The question is which biaxial strain in the (001) plane gives KLaZrTiO6 (I-4) a minimum direct gap of 3.215 eV, within 0.020 eV. It was answered by calculations with r2SCAN in VASP. Bear in mind that we can only look at -1.5, 0, +1.5 and +3 %, since those are the settings for which runs can be done here.

The search begins at 0 %, which gives 3.082 eV.
Too low so far, and one point is not enough to choose a direction. The second run, at -1.5 %, gives 3.222 eV.
That is close enough to the target of 3.215 eV, and the search ends.
To hit 3.215 eV exactly, interpolation between the runs suggests a setting of about -1.42 %.